**Screening films that contain aluminium for a target surface energy**

Using r2SCAN+D4 in the unnamed plane-wave code, we calculate the surface energy of 11 films that contain aluminium one by one until one reaches 1.6 J/m² within 0.1 J/m². From earlier calculations, the mean nearest-neighbour distance of each candidate is known:

```
candidate,crystal structure,film,mean nearest-neighbour distance (Å)
Li3Al2GaO6(010),C2/m,4.3 Å,1.8522
AlN(11-20),wurtzite,7.8 Å,1.8320
Ga3AlN4(010),C2/m,6.0 Å,1.9320
GaAlAs2(11-20),P3m1,16.0 Å,2.4290
Sr3Al2O6(101),I4/mmm,7.4 Å,2.0121
Al2BN3(100),Cmc2_1,13.4 Å,1.6841
LaAlO3(11-20),R-3c,5.4 Å,1.9389
AlGaIn2P4(010),Cm,10.0 Å,2.3903
AlGaAsP(010),Cm,5.9 Å,2.3580
Al2Ga2SiO8(001),C2/m,22.4 Å,1.7714
AlP(10-10),wurtzite,16.7 Å,2.3331
```

Earlier results for films that contain aluminium show that those with a larger mean nearest-neighbour distance mostly have a lower surface energy. This guides the choice of candidates.

Our first calculation, on GaAlAs2(11-20), returns 0.8 J/m². Since the value lies below the target, we choose a smaller mean nearest-neighbour distance and calculate Sr3Al2O6(101) (2.0121 Å), which gives 1.2 J/m². The result falls short of the target. We therefore pick Li3Al2GaO6(010), whose mean nearest-neighbour distance is smaller at 1.8522 Å, and obtain 2.5 J/m². A linear estimate from the last two results suggests a mean nearest-neighbour distance of about 1.9629 Å. Among those left, LaAlO3(11-20) is closest with 1.9389 Å. Its result is 1.5 J/m². The calculation on LaAlO3(11-20) gives 1.5 J/m², which meets the target of 1.6 J/m². The search ends after four runs.